The target is an effective hole mass of 2.478 mₑ, within 0.030 mₑ. The candidates are 12 crystals that contain lead. Each run uses revTPSS in VASP on one candidate. The structures used here come from an earlier relaxation with PBEsol.

The following table gives the band gap of each candidate. The values come from earlier calculations.

| candidate | structure | band gap (eV) |
|---|---|---|
| CaSnPbCl6 | P312 | 3.059 |
| HfPbO3 | cubic perovskite | 2.432 |
| SiPbC2 | P3m1 | 0.316 |
| HgPb3Te3Se | R3m | 0.657 |
| Ti2SnPbO6 | P4/mmm | 1.223 |
| CuPb2BrO2 | R-3m | 1.656 |
| Zn2Pb3Se2S3 | R3m | 0.824 |
| PbTiO3 | P4mm | 1.706 |
| BaMo2PbO8 | I-4 | 3.231 |
| MgPb2SeS2 | P3m1 | 0.968 |
| ZrTiPb2O6 | Amm2 | 2.218 |
| PbTiO3 | cubic perovskite | 1.614 |

Among crystals that contain lead, a larger band gap mostly goes with a larger effective hole mass. The search uses this to pick candidates.

The first run is for HgPb3Te3Se. It gives 0.207 mₑ. This result is too low. A crystal with a larger band gap is therefore next. This is BaMo2PbO8, with a band gap of 3.231 eV. It gives 2.464 mₑ. The target of 2.478 mₑ is reached within the tolerance. This crystal is the answer, found after two runs.